At which biaxial strain in the (001) plane does the band gap of GeO2 (rutile) reach 1.657 eV, within 0.010 eV? Calculations with PBEsol in Quantum ESPRESSO answer this. Runs are possible only at -1.6, -0.8, 0, +0.8 and +1.6 %.

A first calculation at -1.6 % yields 1.738 eV. At the extreme setting of the first run, the value is too high. This leaves settings on one side only. The search moves to 0 %. It gives 1.574 eV. The linear estimate from the last two runs is about -0.81 %. The next run uses the nearest available setting, -0.8 %, and gives 1.651 eV. This lies within the tolerance. The search ends after three runs.